The question is which pressure brings the mean nearest-neighbour distance of Mg2Zn3O5 (R-3m) to 2.113 Å, within 0.002 Å. Calculations with SevenNet-0 in SevenNet 0.13.0 answer it. The available settings are 0, 3, 6 and 9 GPa. No others can be run.

First setting: 0 GPa. Result: 2.144 Å.

The value so far is too high. It is known that pressure usually brings the atoms closer together. This points to 6 GPa. The run there gave 2.119 Å.

The direction was right, the step too short. So the search continues to 9 GPa. The result is 2.108 Å.

The search finds no suitable setting. 6 GPa and 9 GPa are adjacent, and 2.113 Å lies between their results. Both miss the tolerance. The best of the two is 9 GPa, at 2.108 Å. A linear estimate places the target at about 7.6 GPa.